The aim is to find the thickness of a film with (111) faces at which the electron affinity of Mg2Ge (antifluorite) reaches 2.96 eV, within 0.01 eV. Calculations with PBEsol in ABINIT are used. The available settings are limited to 7.3, 11, 14.7 and 18.4 Å.

A first run at 11 Å gives 2.85 eV.

Too low, and the direction is not yet known. A probe at 14.7 Å gives 2.92 eV.

The step was too small. Going further, to 18.4 Å, gives 2.97 eV.

This lies within the tolerance, and the search is complete.